MACE-MPA-0 calculations in MACE 0.3.16 are used to find the biaxial strain in the (100) plane that gives CdSnO3 (C2/m) a density of 6.52 g/cm³. A result within 0.01 g/cm³ counts as a match. Runs are available only at 0, +0.8, +1.6 and +2.4 %.

At 0 %, the first result is 6.58 g/cm³. The value so far is too high. It is known that stretching a crystal usually lowers its density. The next setting is therefore +0.8 %. It gives 6.52 g/cm³. The search ends here, after two runs. The result is within the tolerance.